This section describes a search for the pressure that brings the density of TaGe2 (fluorite) to 9.77 g/cm³, within 0.07 g/cm³. All runs use r2SCAN in the unnamed plane-wave code. The set of admissible settings is restricted to -2, -1, 0, 0.9, 2.1, 4.5, 9, 15, 22.5 and 30 GPa.

The search begins at 15 GPa, where the result is 10.00 g/cm³. The present value is too high. As pressure raises the density, the appropriate next setting is 0 GPa. The calculation at this setting gives 8.96 g/cm³. A linear estimate based on the last two results places the target near 11.68 GPa. The run is made at the closest available setting, 9 GPa, and yields 9.63 g/cm³. The workflow reports no setting within the tolerance. The target of 9.77 g/cm³ falls between the results for the adjacent settings 9 GPa and 15 GPa. The smaller deviation occurs at 9 GPa, which gives 9.63 g/cm³, and a straight-line interpolation between the two results reaches the target at about 11.27 GPa.